# The shear strain between [100] and [010] that gives BaSrZr2O6 (Amm2) a chosen minimum direct gap

At what shear strain between [100] and [010] does BaSrZr2O6 (Amm2) have a minimum direct gap of 3.442 eV, within 0.007 eV? PBE runs in Quantum ESPRESSO 7.5 are used to find out. All crystals were relaxed with PBEsol first. The available settings are 0, +1.12, +2.25 and +3.38 %, and nothing in between can be run.

Starting at +1.12 % yields 3.556 eV. Too high so far. With a single point the direction is unknown, so +3.38 % is tried next, giving 3.446 eV. Close enough to 3.442 eV. The search stops after two runs.